The task is to find the biaxial strain in the (110) plane at which the density of Sr2ZrHfO6 (I4/m) reaches 6.655 g/cm³, within 0.010 g/cm³. We answer this with PBE calculations in Quantum ESPRESSO. The settings we are able to run are -3, -2, -1 and 0 %, and no others.

Starting at 0 %, we obtain 6.381 g/cm³.

We know that stretching a crystal usually lowers its density. With the current value too low, that points towards -1 %, and the run there gives 6.473 g/cm³.

A straight line through the last two runs reaches the target at about -3.0 %. The nearest setting available is -3 %, which gives 6.658 g/cm³.

That falls within the tolerance, so the search is finished.